What share of Mo replaced by Ta gives Mo4Se5S3 (single layer) a mean nearest-neighbour distance of 2.4541 Å, within 0.0030 Å? PBEsol calculations in GPAW 26.7.0 provide the answer. The choice is limited to 0, 25, 50, 75 and 100 %, since runs are possible only there.

The search starts at 100 %, which gives 2.5053 Å. At the first setting, which lies at one end of those available, the value is too high. It follows that the next candidate is 75 %. This run gives 2.4801 Å. The last two runs, joined by a straight line, point to about 49 %. At 50 %, the nearest available setting, the value is 2.4628 Å.

Right direction, not far enough: the next run, at 0 %, gives 2.4406 Å. A linear estimate from the last two runs puts the target near 30 %. The closest available setting is 25 %, which gives 2.4522 Å. The result is within the tolerance, and no further run is needed.